The aim is to find, among 14 crystals of space group C2/m that contain antimony, a crystal with a mean nearest-neighbour distance of 2.8947 Å, to within 0.0400 Å. Each candidate is calculated in turn with MACE-MPA-0 in MACE 0.3.16. The table shows the mean atomic mass, which is known for all candidates.

| candidate | mean atomic mass (u) |
|---|---|
| Sb4Te3Se3 | 110.7 |
| Bi4SbBrO4 | 110.2 |
| BaSbO3 | 61.4 |
| Ga2Ni3Sb2 | 79.9 |
| NaSb2 | 88.8 |
| FeRuSb2O6 | 49.6 |
| InAuSb2 | 138.8 |
| SrCaCd4Sb4 | 106.4 |
| KSb2 | 94.2 |
| InCo2Sb | 88.6 |
| RbSb2 | 109.7 |
| Li2ScSbS4 | 38.6 |
| Ba2BiSbO6 | 70.1 |
| Sr4RhSbO8 | 50.2 |

Guide for the choice: in earlier results for crystals of space group C2/m that contain antimony, crystals with a higher mean atomic mass have mostly had a larger mean nearest-neighbour distance. The first candidate is Li2ScSbS4, and its mean nearest-neighbour distance comes out as 2.6369 Å. Since the value falls short, I move to a higher mean atomic mass and choose BaSbO3 (61.4 u). The result is 2.2152 Å. For BaSbO3, the value went the wrong way, which shows that the mean atomic mass is only part of the picture. Since the value falls short, I move to a higher mean atomic mass and choose Sb4Te3Se3 (110.7 u). The result is 2.9095 Å. At 2.9095 Å, Sb4Te3Se3 meets the target of 2.8947 Å, after three runs.